We look for a crystal among 13 films with (11-20) faces with an electron affinity of 3.82 eV. A deviation of up to 0.10 eV is accepted. Each candidate is calculated separately with CP2K at the PBE level. The band gap of every candidate is already known from earlier calculations. Here they are.

| candidate | crystal structure | film | band gap (eV) |
|---|---|---|---|
| Cs2O(11-20) | R-3m | 4.2 Å | 0.8 |
| Ba2SO(11-20) | P3m1 | 9.2 Å | 2.1 |
| AlInAs2(11-20) | R3m | 4.2 Å | 1.8 |
| Mg3SeO2(11-20) | P-3m1 | 6.6 Å | 0.6 |
| Si3SnC4(11-20) | R3m | 6.4 Å | 0.4 |
| In2SbP(11-20) | P3m1 | 4.4 Å | 1.7 |
| SrCaTeS(11-20) | R3m | 4.4 Å | 2.5 |
| LiGaSe2(11-20) | R3m | 4.1 Å | 2.6 |
| MgScGaO4(11-20) | R3m | 6.7 Å | 3.1 |
| ZnSiN2(11-20) | R3m | 9.3 Å | 1.1 |
| PdTeSe(11-20) | P3m1 | 3.9 Å | 0.4 |
| CdHgTeS(11-20) | R3m | 6.7 Å | 1.0 |
| Ga2InAs2P(11-20) | P3m1 | 4.1 Å | 1.7 |

We pick candidates using earlier results for films with (11-20) faces. In that group, a larger band gap mostly means a smaller electron affinity. First up is Cs2O(11-20), with an electron affinity of 1.29 eV. The result is below the target. The next candidate should have a smaller band gap. We take Si3SnC4(11-20), whose band gap is 0.4 eV, and get 4.85 eV. This is too high. So we pick a crystal with a larger band gap: Mg3SeO2(11-20), at 0.6 eV. It gives 3.77 eV. This crystal matches the target within the tolerance. The search is done.